The aim is to find the biaxial strain in the (001) plane at which MgCd2HgSe4 (I-42m) has a density of 5.79 g/cm³, within 0.01 g/cm³. Method: LDA in CP2K. Runs are possible only at the following settings: -2.4, -1.2, 0, +1.2 and +2.4 %.

At 0 % the result is 5.83 g/cm³. So far the result is too high. Because stretching a crystal usually lowers its density, the search moves to +1.2 %, which gives 5.79 g/cm³. That result is close enough to 5.79 g/cm³. The search stops after two runs.